### Screening crystals that contain zirconium for a chosen longitudinal speed of sound

Which of these 10 crystals that contain zirconium has a longitudinal speed of sound of 6.9 km/s? We accept anything within 0.1 km/s and check candidates one by one with r2SCAN calculations in the unnamed plane-wave code. We don't have to calculate the mean atomic mass. It is already known for all candidates:

| candidate | structure | mean atomic mass (u) |
|---|---|---|
| ZrW3C4 | R-3m | 86.3 |
| ZrO2 | P4_2/nmc | 41.1 |
| BaZrO3 | cubic perovskite | 55.3 |
| ZrMnIrGe | F-43m | 102.8 |
| ZrCo2 | cubic Laves | 69.7 |
| BaZrAg2Te4 | Cmm2 | 119.3 |
| Zr2TiTaN4 | P4/mmm | 58.4 |
| ZrSn3S8 | R-3m | 58.7 |
| BaZr2SnO6 | Pmm2 | 53.4 |
| ZrHfS4 | I-4m2 | 66.3 |

We can use a trend from earlier results: among crystals that contain zirconium, when the mean atomic mass goes up, the longitudinal speed of sound mostly goes down. So when the longitudinal speed of sound should be lower, we pick a candidate whose mean atomic mass is higher. We begin with BaZrAg2Te4. The calculation gives 2.5 km/s. As the result falls short of the target, BaZr2SnO6, with a lower mean atomic mass of 53.4 u, is calculated next and gives 6.0 km/s. With the value below the target, ZrO2 is tried next for its lower mean atomic mass of 41.1 u. The result is 6.9 km/s. This is the crystal we were looking for, so the search ends here.